## Tuning the density of BaTiO3 (cubic perovskite) by pressure

The task is to locate the pressure at which BaTiO3 (cubic perovskite) reaches a density of 6.502 g/cm³, with a tolerance of 0.020 g/cm³. Calculations were done with PBEsol in GPAW. Only the following settings can be checked: 0, 4, 8, 12 and 16 GPa.

Starting at 0 GPa yields 6.133 g/cm³. The value so far is too low. Since pressure raises the density, the next run moves to 4 GPa, which gives 6.264 g/cm³. Drawing a straight line through the last two results puts the target near 11.3 GPa. At 12 GPa, the nearest setting available, the result is 6.501 g/cm³. That is within tolerance of the target, so the search stops here.